We calculate the maximum zone-centre phonon frequency without LO shift of 16 crystals of two elements one by one with PET-OMat-S in UPET until one reaches 634.5 cm⁻¹ within 20.0 cm⁻¹. The following table shows the volume per atom of each candidate, taken from earlier calculations.

```
candidate	volume per atom (Å³)
SiC2 (P3m1)	9.003
LaAg2 (P6/mmm)	24.914
Mn2Pt (Immm)	14.358
ZrHf (R-3m)	22.803
ThPb2 (P4/nmm)	31.497
Ti3Sn (Fm-3m)	18.033
Al3Mo5 (I4/mcm)	15.422
Co2Pd (CdI2 type)	12.558
Mg3Sb2 (P-3m1)	26.546
Zr2Rh (I4/mcm)	20.121
Al3Co (R-3m)	14.371
Ni2Bi3 (P-3m1)	23.106
NiCu2 (fluorite)	13.584
Ge3C (P-6m2)	18.105
AlN (zinc blende)	10.662
Fe7Sn4 (P-6m2)	15.654
```

Among crystals of two elements, a larger volume per atom mostly goes with a lower maximum zone-centre phonon frequency without LO shift, according to earlier results. The search uses this to pick the next candidate.

1. Our first calculation, for Fe7Sn4, gives a maximum zone-centre phonon frequency without LO shift of 256.8 cm⁻¹.
2. We continue with SiC2, whose volume per atom is smaller at 9.003 Å³, because the last result is too low. This yields 1094.0 cm⁻¹.
3. A straight line through the last two results crosses the target at a volume per atom near 12.653 Å³. We therefore calculate Co2Pd, whose volume per atom of 12.558 Å³ is closest, and get 281.6 cm⁻¹.
4. A straight line through the last two results puts the target at a volume per atom of about 11.014 Å³. Of the remaining candidates, AlN comes closest, with 10.662 Å³, and gives 634.5 cm⁻¹.

With this value within the tolerance, the search has found its crystal after four runs.